The question is which of 11 films with (111) faces has a surface energy of 0.98 J/m², within 0.08 J/m². The surface energy is calculated with PBEsol in VASP, one candidate at a time.

Earlier calculations give the mean nearest-neighbour distance of each candidate, as listed in the table below.

```
candidate	crystal structure	film	mean nearest-neighbour distance (Å)
Cd3Ni(111)	Cu3Au type	4.7 Å	2.70
PtSn2(111)	fluorite	11.2 Å	2.75
Au(111)	bcc	7.5 Å	2.73
Ni(111)	fcc	12.0 Å	2.43
TiCo3(111)	Cu3Au type	8.2 Å	2.45
AuPd3(111)	Cu3Au type	6.8 Å	2.76
PtRu3(111)	Cu3Au type	8.8 Å	2.60
PdSb2(111)	Pa-3	11.2 Å	2.66
Cs2TiCl6(111)	Fm-3m	11.8 Å	2.61
ZnAg3(111)	Cu3Au type	11.5 Å	2.82
NiCu3(111)	Cu3Au type	6.1 Å	2.48
```

Earlier results for films with (111) faces show that those with a larger mean nearest-neighbour distance mostly have a lower surface energy, and this guides the choice of candidates. The crystal Cd3Ni(111) comes first, and its surface energy turns out to be 0.75 J/m². That is too low, so a crystal with a smaller mean nearest-neighbour distance is chosen next: PdSb2(111), whose mean nearest-neighbour distance is 2.66 Å. It gives 1.02 J/m². This result lies within the tolerance, and the crystal is the one sought.